Finding the biaxial strain in the (111) plane that gives Ba2CaOsO6 (Fm-3m) a target density

We look for the biaxial strain in the (111) plane at which Ba2CaOsO6 (Fm-3m) has a density of 6.30 g/cm³, within 0.01 g/cm³, and run revPBE calculations in SIESTA 5.4.2 to find it. A run is possible at 0, +0.75, +1.5 and +2.25 %, and at no setting in between or beyond.

The search begins at 0 %, which gives 6.47 g/cm³. So far the result is too high. Because stretching a crystal usually lowers its density, the next run uses +1.5 % and obtains 6.36 g/cm³.

A straight line through the two latest runs hits the target at roughly +2.32 %. At +2.25 %, the nearest available setting, the result is 6.30 g/cm³. This lies within the tolerance, so the search stops.